I used r2SCAN in VASP 6.6.1 to find which of 14 crystals of four elements reaches a formation energy of -0.41 eV/atom. The tolerance was 0.10 eV/atom, and each run covered one candidate.

From earlier calculations we have the mean nearest-neighbour distance for each candidate:

| candidate | mean nearest-neighbour distance (Å) |
|---|---|
| Ni2Cu3Au4Sn3 (P3m1) | 2.59 |
| K4HfCS6 (Imm2) | 2.38 |
| MgAl2SnO6 (R32) | 1.91 |
| HfPbSb2S2 (P4mm) | 2.70 |
| CsLaTi2O6 (P4/mmm) | 2.14 |
| AlIn2Bi2P (I-4m2) | 2.68 |
| PdPtSbI (P3m1) | 2.79 |
| Al8FeRuOs2 (Pm) | 2.55 |
| Zr3Hf5C2N6 (Pm) | 2.26 |
| Al4CoPtRu2 (Cmmm) | 2.54 |
| Ti2WSi2Ge4 (C2) | 2.59 |
| KCa4AsO3 (P-6m2) | 2.38 |
| Ga2In2SbAs3 (Pmm2) | 2.55 |
| AlGa2In2Sb5 (C222) | 2.71 |

Among crystals of four elements, a larger mean nearest-neighbour distance mostly goes with a higher formation energy. That is what earlier results show. It guided my choice here. The search began with Ni2Cu3Au4Sn3. That gives 0.05 eV/atom. Too high, so I picked Al4CoPtRu2, whose mean nearest-neighbour distance is smaller at 2.54 Å. Its result is -0.82 eV/atom. The result is below the target. I moved to a crystal with a larger mean nearest-neighbour distance, Al8FeRuOs2 with 2.55 Å. It comes out at -0.49 eV/atom. So this is the crystal that meets -0.41 eV/atom.